Runs with MS0 in VASP determine at which strain along [1-100] under uniaxial stress the minimum direct gap of ZnS (R3m) comes to 2.73 eV, within 0.01 eV. Before these calculations, each structure was relaxed with r2SCAN. The available settings are limited to -4.5, -3, -1.5 and 0 %.

At 0 % the result is 2.81 eV. The result of the first run, made at an end of the range, is too high. Only settings on one side are left, and -1.5 % comes next, giving 2.77 eV.

By a straight line through the last two runs, the target lies near -3.0 %. At -3 %, the nearest available setting, the result is 2.73 eV. That is close enough to the target, so the search stops here.

For reference, the complete sequence of runs is tabulated below.

\begin{tabular}{lr}
\hline
strain (\%) & minimum direct gap (eV) \\
\hline
0 & 2.81 \\
-1.5 & 2.77 \\
-3 & 2.73 \\
\hline
\end{tabular}